We search 8 crystals that contain bismuth for a formation energy of -2.07 eV/atom, within 0.10 eV/atom, using MACE-MPA-0 calculations in MACE, one candidate after another. Earlier calculations give the volume per atom of each candidate, listed in the table below.

```
candidate     structure  volume per atom (Å³)
KTi2BiO6           Pmm2                  14.1
Ca2NbBiO6          Pmm2                  17.3
LiCo4Bi2P        P4/mmm                  19.5
Sr2Bi2O5         P2_1/c                  18.3
Ga7BiAs3N3          R3m                  19.7
GeSnBiSb3Te8         Pm                  31.7
PdPt3Bi3Sb5          P1                  24.7
RbBiSe2            R-3m                  33.1
```

Among crystals that contain bismuth, earlier results show that a larger volume per atom mostly goes with a higher formation energy. We use this to choose the next candidate.

1. We start with Ca2NbBiO6. Its formation energy comes out as -2.47 eV/atom.
2. Since the result is too low, we pick a crystal with a larger volume per atom, namely Ga7BiAs3N3 (19.7 Å³), and get -0.08 eV/atom.
3. From a linear estimate based on the last two results, the target lies near a volume per atom of 17.7 Å³. We take Sr2Bi2O5 (18.3 Å³) and get -2.10 eV/atom.

This crystal matches the target of -2.07 eV/atom within the tolerance, so it is the one we were looking for.